The task is to find the biaxial strain in the (001) plane that brings the density of states near the Fermi level of NbV2In (Ama2) to 1.433 states/eV per atom within 0.010 states/eV per atom. To this end, calculations were performed with PBE in CP2K. Runs are possible at -1.5, -0.75, 0, +0.75 and +1.5 % and at no other settings.

The initial run was made at 0 % and produced 1.287 states/eV per atom. This value is too low, and a single run does not show in which direction to proceed. A second run was therefore made at +0.75 %, giving 1.353 states/eV per atom. A linear estimate from the last two results places the target at about +1.66 %. The run was made at +1.5 %, the closest setting available, and yielded 1.429 states/eV per atom. The tolerance is met, and the search is accordingly closed.